Locating a prescribed minimum direct gap within films that contain zinc

Target: a minimum direct gap of 1.592 eV, within 0.070 eV. Candidates: 9 films that contain zinc. Method: PBEsol in CP2K 2026.2, one candidate per run.

Each candidate has a mean nearest-neighbour distance from earlier calculations. These are listed below.

| candidate | crystal structure | film | mean nearest-neighbour distance (Å) |
|---|---|---|---|
| ZnO(110) | P4_2/mnm | 5.9 Å | 1.884 |
| LaZnSbO(100) | – | 8 Å, Sb at the surface | 2.462 |
| ZnGeN2(100) | Pna2_1 | 10.8 Å | 1.867 |
| Sr3Zn2S5(001) | – | 15 Å, Zn at the surface | 2.663 |
| La2Zn2SbAsO2(100) | – | 8 Å, As at the surface | 2.408 |
| ZnCdO2(010) | Pmc2_1 | 12.0 Å | 2.005 |
| La2Zn2SbPO2(100) | – | 8 Å, P at the surface | 2.376 |
| ZnMoO4(110) | P2/c | 7.2 Å | 1.818 |
| ZnSiN2(100) | Pna2_1 | 10.5 Å | 1.770 |

Earlier results for films that contain zinc show that those with a larger mean nearest-neighbour distance mostly have a smaller minimum direct gap. This guides the choice of candidates.

Run 1: LaZnSbO(100), with a minimum direct gap of 0.412 eV. Since the value is below the target, the search moves to a smaller mean nearest-neighbour distance. ZnCdO2(010), at 2.005 Å, yields 0.426 eV. The value is too low. The candidate ZnMoO4(110) has a smaller mean nearest-neighbour distance, 1.818 Å, and its result is 2.546 eV. The last two results define a straight line that reaches the target at a mean nearest-neighbour distance of about 1.902 Å. The next candidate, ZnO(110) (1.884 Å), gives 1.553 eV. This matches 1.592 eV within the tolerance. The search ends here.